We look for an elastic constant C33 of 209.8 GPa, to within 20.0 GPa, among 14 crystals that contain nitrogen, calculating the candidates one by one with PET-MAD-S 1.6 in UPET.

For each candidate, the volume per atom is available from previous calculations and is listed below.

| candidate | structure | volume per atom (Å³) |
|---|---|---|
| AlAuN2 | R3m | 12.46 |
| HfNbCN | P3m1 | 11.44 |
| AlGa5P2N4 | P3m1 | 13.83 |
| HfNb5N6 | R32 | 10.82 |
| Nb2WCN2 | P3m1 | 10.82 |
| Al3In3PN5 | P3m1 | 14.35 |
| ScIn5N6 | P31m | 15.42 |
| HfNb4C2N3 | R-3m | 11.23 |
| VWCN | P3m1 | 9.67 |
| TaNb2CN2 | P-6m2 | 11.10 |
| ZrHf3N4 | I4/mmm | 11.76 |
| YSc4N5 | R-3m | 11.91 |
| Sr2NF | R-3m | 19.06 |
| LiTaNCl | P-6m2 | 13.18 |

To choose the next candidate, we rely on a trend seen in earlier results for crystals that contain nitrogen: a larger volume per atom mostly comes with a lower elastic constant C33.

For the first candidate, HfNb5N6, the calculation gives 560.2 GPa. The value is too high. ScIn5N6 has a larger volume per atom, namely 15.42 Å³, so it comes next, giving 201.7 GPa. With this result inside the tolerance, the search has found its crystal after two runs.